The task is to find, among 11 crystals that contain sulfur, a crystal whose effective electron mass is 0.177 mₑ within 0.020 mₑ. Each candidate is calculated in turn with LDA, using SIESTA.

The minimum direct gap of every candidate is already known from earlier calculations. The table lists these values.

```
candidate          minimum direct gap (eV)
LiInS2 (P3m1)                         0.61
Ga2In2SeS3 (Cm)                       0.84
Al8Te3Se3S2 (Pm)                      0.78
Al2Ga5InS8 (P3m1)                     1.52
Mg5Hg3SeS7 (P3m1)                     0.75
Al2CuAsS2 (I-4m2)                     1.01
NbCu3S4 (P-43m)                       2.13
AgHS (Pmc2_1)                         1.44
CuAu2PS4 (I-4)                        0.63
Mg5TeSe2S2 (R3m)                      1.28
KYS2 (R-3m)                           2.69
```

Among crystals that contain sulfur, a larger minimum direct gap mostly goes with a larger effective electron mass, as earlier results show. The search uses this to pick candidates. The calculation for Al8Te3Se3S2, the first candidate, gives 0.560 mₑ. Above the target: the next choice is LiInS2, with a smaller minimum direct gap of 0.61 eV, giving 0.164 mₑ. Its value matches the target of 0.177 mₑ within the tolerance, so this is the crystal we were looking for.